## The minimum direct gap of ScInN2 (P-3m1) as a function of strain along [0001] under uniaxial stress: work so far

The question for ScInN2 (P-3m1) is at which strain along [0001] under uniaxial stress its minimum direct gap reaches 1.078 eV, within 0.010 eV. We answer it with LDA calculations in GPAW 26.7.0. We did not relax the structures with the same method. They had been relaxed with PBE before these calculations. The calculations can be done at -2.4, -1.2, 0, +1.2 and +2.4 % and at no other settings.

The search begins at 0 %, with a result of 1.033 eV.

That is too low, and one run does not tell us which way to go, so we made a second run at +1.2 %. It gives 0.984 eV.

Drawing a straight line through the last two results puts the target at roughly −1.1 %. The next run was therefore at −1.2 %, the nearest available setting, and gives 1.080 eV.

This result is inside the tolerance, so the search is complete.